The question here concerns ZnS (zinc blende): for what pressure is its volume per atom equal to 18.002 Å³, within 0.100 Å³? I address it with PBEsol, as implemented in VASP. Calculations are available only at the following settings: 0, 3, 6, 9 and 12 GPa.

At 0 GPa, the starting point, the result is 19.235 Å³.

The search has so far produced a value that is too high. As pressure lowers the volume per atom, the setting to try next is 3 GPa. Its result is 18.574 Å³.

The straight line through the previous two results meets the target near 5.6 GPa. I chose 6 GPa as the closest setting and obtained 18.016 Å³.

This meets the target of 18.002 Å³ within the tolerance, which concludes the search.